Goal: the strain along [0001] under uniaxial stress where MoSiC2 (P3m1)'s density comes to 5.313 g/cm³, within 0.006 g/cm³. Calculations are done with PBEsol in the unnamed code. Runs are possible only at -1.5, 0, +1.5 and +3 %.

First run: +3 %. Result: 5.271 g/cm³.
So far the value is too low. Since stretching a crystal usually lowers its density, we move to +1.5 %. The result is 5.314 g/cm³.
That is close enough. The search took two runs.
By interpolation, the exact value of 5.313 g/cm³ lies at about +1.53 %.